Using PBE+D3(BJ) in GPAW 26.7.0, the work function was computed candidate by candidate to find, among 8 sheets that contain vanadium, one at 4.990 eV within 0.040 eV.

Prior calculations supplied the mean nearest-neighbour distance for the candidates, which is tabulated as follows.

```
candidate                   form  mean nearest-neighbour distance (Å)
NbVSe4                  2 layers                                2.517
TiVS4                   2 layers                                2.365
VS2        turned 180°, S over V                                2.349
HfVSe4              single layer                                2.559
Hf2VS6                  2 layers                                2.453
HfTaVSe6            single layer                                2.569
VSe2                    4 layers                                2.473
VSnSe4                  2 layers                                2.531
```

For sheets that contain vanadium, earlier results indicated that the work function was mostly smaller when the mean nearest-neighbour distance was larger. The choice of candidates followed this trend.

First, 5.638 eV was obtained for TiVS4. This result was too high, so a crystal with a larger mean nearest-neighbour distance was taken next: NbVSe4, with 2.517 Å, gave 4.990 eV. The search among crystals ended here, as this candidate matched the target within the tolerance.